## Screening of crystals of space group P2_1/m for a target density

PBE calculations in VASP 6.6.1 are used to identify, among 8 crystals of space group P2_1/m, a crystal whose density equals 6.308 g/cm³ within 0.100 g/cm³. One candidate is calculated at a time. The table below lists the previously known mean atomic mass of each candidate.

| candidate | mean atomic mass (u) |
|---|---|
| Sc3W | 79.7 |
| NaOs | 106.6 |
| Cu | 63.5 |
| Sn2PbO3 | 82.1 |
| P | 31.0 |
| ScS | 38.5 |
| ZrNbTe3 | 113.4 |
| ZrO3 | 34.8 |

Earlier results for crystals of space group P2_1/m show that a higher mean atomic mass mostly goes with a higher density, and this trend is used to guide the choice of candidates.

The first candidate, P, yields a density of 3.506 g/cm³. The result lies below the target, and the next candidate is therefore Sc3W, whose mean atomic mass is higher at 79.7 u. A value of 6.367 g/cm³ is obtained. The target of 6.308 g/cm³ is thus met by this crystal, and no further candidates were examined.